Among 9 crystals with the fluorite structure, one with a bulk modulus of 164.7 GPa to within 7.0 GPa is sought. Candidates are calculated one after another, using r2SCAN+rVV10 in VASP.

For each candidate, the volume per atom from earlier calculations is given in the following table.

```json
[
  {"candidate": "HgF2", "volume per atom (Å³)": 14.18},
  {"candidate": "NiSi2", "volume per atom (Å³)": 12.92},
  {"candidate": "SnO2", "volume per atom (Å³)": 10.72},
  {"candidate": "SrF2", "volume per atom (Å³)": 16.03},
  {"candidate": "HfO2", "volume per atom (Å³)": 10.57},
  {"candidate": "ZrO2", "volume per atom (Å³)": 10.94},
  {"candidate": "CeO2", "volume per atom (Å³)": 13.28},
  {"candidate": "PbF2", "volume per atom (Å³)": 17.06},
  {"candidate": "CdF2", "volume per atom (Å³)": 12.99}
]
```

Within crystals with the fluorite structure, earlier results associate a larger volume per atom mostly with a lower bulk modulus, which guides the choice. PbF2 is calculated first. Its bulk modulus is 81.4 GPa. This is below the target, so a crystal with a smaller volume per atom is taken next: HgF2, with a volume per atom of 14.18 Å³. It gives 111.0 GPa. With the value too low, the next choice is NiSi2, whose volume per atom of 12.92 Å³ is smaller. The calculation gives 165.7 GPa. With this result the target of 164.7 GPa is met within the tolerance, and the search among the crystals ends here.